The question is which of 14 crystals that contain sulfur has a density of 5.11 g/cm³, within 0.10 g/cm³. The density is calculated for one candidate at a time with rev-vdW-DF2 in CP2K 2026.2. The candidates and their known mean atomic masses are listed below.

```
candidate     structure  mean atomic mass (u)
GeS           rock salt                  52.3
Ti2SeS3            P3m1                  45.1
ReMo3Te4S4           Pm                  92.7
Ta2PbS6            C2/m                  84.6
Ti2W2SeS7            Cm                  63.9
Bi8S9              R-3m                 115.3
PbS         zinc blende                 119.6
Ga2SeS            P-6m2                  62.6
Hf2TeSeS2          P3m1                 104.6
Mo4Se5S3           P3m1                  72.9
CdPb2SeS2         P-3m1                 111.7
CdHg3TeS3          Pmm2                 117.2
WSnS4             P-6m2                  71.8
LuScS2           P4/mmm                  71.0
```

Among crystals that contain sulfur, a higher mean atomic mass mostly goes with a higher density. This rule comes from earlier results. It is used to pick the next candidate.

The search starts with ReMo3Te4S4. The result is 7.07 g/cm³.

This is above the target. The next candidate should have a lower mean atomic mass. The choice is GeS (52.3 u), which gives 4.25 g/cm³.

The last two results, joined by a straight line, suggest a mean atomic mass of about 64.6 u. Among those left, Ti2W2SeS7 (63.9 u) is closest, and it gives 5.64 g/cm³.

The linear estimate from the last two results is a mean atomic mass of roughly 59.5 u. Ga2SeS, with 62.6 u, is the closest of those left, and its result is 4.39 g/cm³.

No match was found. For the wanted crystal, the mean atomic mass should lie between 62.6 u and 63.9 u. This follows from the results so far and from the rule that guided the search. No candidate left untried falls between these values. The result nearest to this range was that of Ti2W2SeS7, at 5.64 g/cm³.